Matching a required effective hole mass within a set of crystals of space group Pm that contain antimony

Using PBEsol in VASP 6.6.1, the effective hole mass is calculated for one candidate after another, in order to find which of 10 crystals of space group Pm that contain antimony reaches 0.09 mₑ within 0.02 mₑ.

Earlier calculations give the following values of band gap for the candidates.

| candidate | band gap (eV) |
|---|---|
| Sb4SeS3I4 | 1.2 |
| Al5InSb5As | 0.7 |
| Al10Sb5As2P3 | 0.5 |
| Al3Ga2InSb6 | 0.6 |
| Al3GaSb2AsP | 0.7 |
| Al5GaSbAs5 | 0.7 |
| Al5InSbAs5 | 0.8 |
| Ga6SbAsP4 | 0.4 |
| Al6Sb5As | 0.7 |
| ScSbTe2S | 0.8 |

The choice is guided by earlier results for crystals of space group Pm that contain antimony: where the band gap is larger, the effective hole mass is mostly larger as well.

For Al5InSbAs5, the first candidate, the calculation gives 0.20 mₑ. The result lies above the target. The next choice is therefore Al5InSb5As, whose band gap of 0.7 eV is smaller. Its result is 0.15 mₑ. A straight line through the last two results puts the target at a band gap of about 0.6 eV. Of the crystals left, Al3Ga2InSb6 comes nearest, with 0.6 eV. It gives 0.10 mₑ. As this agrees with the target value of 0.09 mₑ within the tolerance, this crystal is the one sought.